Which of 10 crystals that contain tellurium comes to a density of 6.575 g/cm³, give or take 0.070 g/cm³? To find out, r2SCAN calculations in GPAW 26.7.0 are run for one candidate at a time.

The mean atomic mass of every candidate is already known and is listed below.

```
candidate,mean atomic mass (u)
BeTe (wurtzite),68.3
CdHgTeS (P3m1),118.2
ZnCu2GeTe4 (I-42m),96.9
Cd2Hg2Te2SeS (Pmm2),124.0
Hg2TeS (I-42d),140.2
Ge2TeS (Cm),76.2
Mg3SnTe2Se2 (Pmmm),75.6
ZnGeTe2 (P4/mmm),98.3
NaAl2AgTe4 (I-4),86.9
GeSnSb2Te5 (Cm),119.2
```

Earlier results for crystals that contain tellurium point to a tendency for the density to be higher when the mean atomic mass is higher, and the search makes use of this.

The first candidate is Hg2TeS, with a calculated density of 7.599 g/cm³. As the result is too high, the search moves to a lower mean atomic mass and takes GeSnSb2Te5 (119.2 u), which comes out at 6.060 g/cm³. By a linear estimate from the last two results, the target corresponds to a mean atomic mass near 126.2 u. The closest remaining candidate is Cd2Hg2Te2SeS (124.0 u), which yields 6.594 g/cm³. This meets the target of 6.575 g/cm³ within the tolerance, so this crystal is the match, after three runs.